Biaxial strain in the (100) plane required for a target in-plane stress in ZrGeO4 (I4_1/a)

For ZrGeO4 (I4_1/a), the biaxial strain in the (100) plane giving an in-plane stress of -5.861 GPa, within 0.600 GPa, was sought. The runs used PET-OMAD-S in UPET 0.3.1. Runs were available for -1.6, -0.8, +0.8 and +1.6 %, and only for these.

A first run was made at +0.8 %. It gave 2.799 GPa.

-1.6 % was run next and gave -6.107 GPa. It lay on the side indicated by physics, since more stretching needs more tensile stress and the value so far had been too high.

The search ended here, since the result was within the tolerance.

Interpolation between the runs put exactly -5.861 GPa at about -1.534 %.